Among 13 films that contain germanium, we look for one with an ionisation energy of 10.202 eV, within 0.200 eV. Each candidate is calculated in turn, using PBE0@PBE in GPAW 26.7.0. Note for reference: the atomic positions and cells were relaxed with r2SCAN before these calculations were run.

From earlier calculations, the candidates have these values of band gap:

```
candidate       crystal structure              film  band gap (eV)
Ge6TeSe5(010)                  Cm            17.8 Å          1.581
CaGaGeH(11-20)               P3m1             8.3 Å          1.707
ZrGeTe4(110)               Cmc2_1             3.9 Å          2.806
Ge3N4(0001)                P6_3/m             4.6 Å          2.267
Ge2N2O(110)                Cmc2_1             4.9 Å          4.077
SiGeO4(110)                C222_1             5.0 Å          7.087
Al2SiGeO7(010)                 Cm             3.9 Å          3.763
GeSnSeS(11-20)                R3m             6.0 Å          1.913
SiGe5(010)                   Imm2  18.2 Å, H-capped          1.829
MgGeO2(001)                  Pnma             5.0 Å          4.753
SiGe(110)             zinc blende   5.9 Å, H-capped          2.818
Si5Ge(100)                   Imm2   7.8 Å, H-capped          2.552
GeO2(100)                  rutile            11.1 Å          4.672
```

Among films that contain germanium, a larger band gap has mostly gone together with a higher ionisation energy in earlier results, and we use this to choose.

We start with GeSnSeS(11-20), whose ionisation energy comes out as 5.603 eV.

The result lies below the target. We therefore move to MgGeO2(001), with a larger band gap of 4.753 eV, and obtain 7.080 eV.

That is too low, so next we take a crystal with a larger band gap: SiGeO4(110), whose band gap is 7.087 eV. It gives 10.155 eV.

That matches 10.202 eV within the tolerance, so this crystal is the one sought, found after three runs.